Which of 11 crystals that contain barium has a formation energy of −2.10 eV/atom, within 0.06 eV/atom? We calculate the formation energy with PBEsol in VASP 6.6.1, one candidate at a time.

Earlier calculations provide the following values of the volume per atom for the candidates.

| candidate | structure | volume per atom (Å³) |
|---|---|---|
| BaAl2SnO6 | P4/mmm | 10.74 |
| Ba3SrCu4O8 | Cm | 15.62 |
| BaAg4SbP | R3m | 21.99 |
| Ba2YAg3O6 | P4/mmm | 16.75 |
| BaHfSe2 | R3m | 33.81 |
| BaSrNiO3 | Imm2 | 15.21 |
| Ba3PbSe4 | Pm-3m | 33.55 |
| Ba2LaRuO6 | R-3 | 15.43 |
| BaCu3O4 | Cmmm | 14.72 |
| BaLaPbPO6 | F-43m | 13.46 |
| Ba4Zr2HfPbO12 | I4/mmm | 14.75 |

Among crystals that contain barium, a larger volume per atom mostly goes with a higher formation energy, as earlier results show. The search uses this to choose its candidates.

The first candidate, Ba2YAg3O6, gives −1.67 eV/atom. Since the value is too high, we choose BaLaPbPO6, with a smaller volume per atom of 13.46 Å³. The calculation gives −2.46 eV/atom. A straight line through the last two results puts the target at a volume per atom of about 14.96 Å³. Among the crystals left, Ba4Zr2HfPbO12 comes nearest with 14.75 Å³, and it gives −3.05 eV/atom. With Ba4Zr2HfPbO12, the result departs from the target despite the rule of thumb, so the volume per atom alone does not settle it. A larger volume per atom should raise the value, so we try Ba3SrCu4O8 (15.62 Å³) and find −1.76 eV/atom. This is too high, so the next candidate has a smaller volume per atom: BaSrNiO3, with 15.21 Å³. It gives −2.12 eV/atom. That matches the target of −2.10 eV/atom, and the search stops after five runs.